**Which pressure brings CuIrWMo (Pmm2) to the target density?**

This part looks for the pressure that gives CuIrWMo (Pmm2) a density of 16.06 g/cm³, within 0.05 g/cm³. All runs use PBEsol in Quantum ESPRESSO. The settings we can compute are limited to 0, 5, 10 and 20 GPa.

At 0 GPa, the first run gives 15.80 g/cm³.

With the value too low at this point, the physics helps: pressure raises the density. Following that, the next setting is 5 GPa, which gave 16.06 g/cm³.

That is inside the tolerance for a target of 16.06 g/cm³, so we stop after two runs.